Take 10 point defects in crystals that contain oxygen. We look for a maximum gap near the Fermi level of 2.43 eV, with a tolerance of 0.10 eV. We calculate one crystal after another with PBEsol in Quantum ESPRESSO 7.5.

The table below lists the distance to the site's neighbours for each candidate. These values come from earlier calculations.

| candidate | crystal structure | defect | mean distance to neighbours (Å) |
|---|---|---|---|
| BaZrP2O8 | P-3m1 | Ge-doped, cell of 36 atoms | 1.7472 |
| NbPO5 | P4/nmm | Ta-doped, cell of 28 atoms | 1.9455 |
| Ga3InO6 | R3 | Ge-doped, cell of 40 atoms | 1.9651 |
| TiO2 | P4_2/mnm | 25% Pd | 1.9968 |
| Cu2GeO4 | I4_1/amd | Sb-doped, cell of 28 atoms | 2.1990 |
| Ge3Sb2O9 | – | Al-doped, sheet, cell of 28 atoms | 1.7575 |
| TaAlO4 | Cmmm | Ti-doped, cell of 24 atoms | 1.9554 |
| SrTiO3 | cubic perovskite | Mn-doped, cell of 40 atoms | 1.9032 |
| Si3GeO8 | C2 | Ga-doped, cell of 24 atoms | 1.8254 |
| ZrHf3O8 | I-42m | Cu-doped, cell of 24 atoms | 1.9577 |

Earlier results give us a hint for point defects in crystals that contain oxygen. Those with a larger distance to the site's neighbours mostly have a smaller maximum gap near the Fermi level. We let this guide the choice. The search begins with Cu-doped ZrHf3O8. Its maximum gap near the Fermi level is 3.59 eV. That is too high. So we want a crystal whose distance to the site's neighbours is larger. We take TiO2 with 25% Pd, with a distance to the site's neighbours of 1.9968 Å. It gives 0.23 eV. Use the last two results for a linear estimate. It gives a distance to the site's neighbours near 1.9712 Å. The best match left is Ge-doped Ga3InO6, at 1.9651 Å, which gives 1.89 eV. Here is where the search ends. The results so far, together with the rule we searched by, put the wanted crystal at a distance to the site's neighbours between 1.9577 Å and 1.9651 Å. None of the untried candidates falls in that window. The closest we got was Ge-doped Ga3InO6, at 1.89 eV. That took three runs in total.